The question here is which strain along [010] under uniaxial stress gives ZnAl6SnN8 (Pm) a band gap of 2.310 eV, within 0.010 eV. We calculate the band gap with PBE, using SIESTA. Our runs are limited to the settings -4.5, -3, -1.5 and 0 %.

At 0 %, our first run yields 2.385 eV. I start at one end of the range, and the result is too high. This leaves settings on one side only. With -1.5 %, the value becomes 2.316 eV. This lies within the tolerance of the target, so the search ends after two runs.